Aim: find the biaxial strain in the (111) plane at which FeSi (P2_13) has a volume per atom of 10.654 Å³, within 0.020 Å³, using PBEsol in GPAW 26.7.0. We can run at -1, 0, +1 and +2 % only.

The first run, at 0 %, gives 10.813 Å³.

The current result is too high. This points to -1 %, because stretching a crystal usually gives it more volume, and the run at -1 % gives 10.661 Å³. The result is within tolerance, which ends the search after two runs.